AlBPN (P3m1): adjusting strain along [11-20] under uniaxial stress to reach a given volume per atom

Target: a volume per atom of 11.623 Å³ for AlBPN (P3m1), to within 0.008 Å³, by varying the strain along [11-20] under uniaxial stress. Calculations were done with PBE in VASP. The settings open to us are limited to -1, -0.5, 0, +0.5 and +1 %.

The run at -0.5 % comes out at 11.583 Å³. Stretching a crystal usually gives it more volume, as is well established. With the value too low, the search moves to 0 % and obtains 11.623 Å³. That is within the tolerance of the target, so the search stops here.